### Setting the strain along [001] under uniaxial stress to hit a target minimum direct gap for TaAlO4 (Cmc2_1)

I looked for the strain along [001] under uniaxial stress at which TaAlO4 (Cmc2_1) has a minimum direct gap of 5.74 eV, within 0.03 eV. The runs used PBEsol0 in the unnamed code. Before these runs, the structures were relaxed with a different method, PBE. The calculations can only be done at -3, -1.5, 0, +1.5 and +3 %, so those are the values to pick from.

I started at 0 %. That gave 5.61 eV. That is too low. One run doesn't tell which way to go, so I ran a second one at +3 %. It gave 5.85 eV. Drawing a straight line through the last two points gives about +1.6 %. The closest I could run was +1.5 %, which gave 5.74 eV. This lies within the tolerance of the target. The search took three runs.